### Search over the share of Sn replaced by Al for a target density of TiWSn4 (Fdd2)

We searched for the share of Sn replaced by Al that brought the density of TiWSn4 (Fdd2) to 7.741 g/cm³, within 0.200 g/cm³, using PBEsol calculations performed with SIESTA 5.4.2. The grid of settings comprised 0, 25, 50, 75 and 100 % only.

Starting at 100 %, we obtained 5.113 g/cm³. A value that was too low came from the first run, which used an extreme setting. The remaining settings all lay on one side, so 75 % was taken next, with a result of 6.141 g/cm³.

A straight line through the last two runs reached the target at about 36 %. The nearest available setting was 25 %, which gave 8.320 g/cm³. The straight line through the previous two runs crossed the target at about 38 %. At 50 %, the setting nearest to this, the value was 7.300 g/cm³. Between 25 % and 50 %, two adjacent settings, the results enclosed the target of 7.741 g/cm³, but neither came within the tolerance. The closer of the two was 50 %, which gave 7.300 g/cm³. By linear interpolation, the target would be reached at about 39 %.